I search 13 crystals of space group P4/mmm that contain phosphorus for a density of 2.47 g/cm³, allowing 0.10 g/cm³. One candidate at a time, I compute the density with PBE in SIESTA 5.4.2.

Below is the mean atomic mass of every candidate, known before the search.

```
candidate	mean atomic mass (u)
CaMgHf2P4	68.16
La2PS	85.21
NaP	26.98
MgCuPCl	38.57
Ba3CdP2O	86.05
MgCuPI	61.43
Ba3CaP2O	75.72
MgVPI	58.28
La2PN	80.70
SrCaPBr	59.64
Ba3MgP2O	73.46
Ag6AsP	94.14
Ba3NiP2O	78.38
```

Earlier results for crystals of space group P4/mmm that contain phosphorus show that those with a higher mean atomic mass mostly have a higher density. I use this to choose the next candidate.

For La2PS, my first candidate, I obtain 5.28 g/cm³.

To bring the value down I need a lower mean atomic mass, so I calculate MgVPI (58.28 u) and find 4.40 g/cm³.

Too high. I move to a lower mean atomic mass and choose MgCuPCl (38.57 u), which gives 3.55 g/cm³.

The result is above the target. Next I try NaP, whose mean atomic mass is lower (26.98 u), and obtain 2.49 g/cm³.

That matches the target of 2.47 g/cm³ within the tolerance, so I stop here.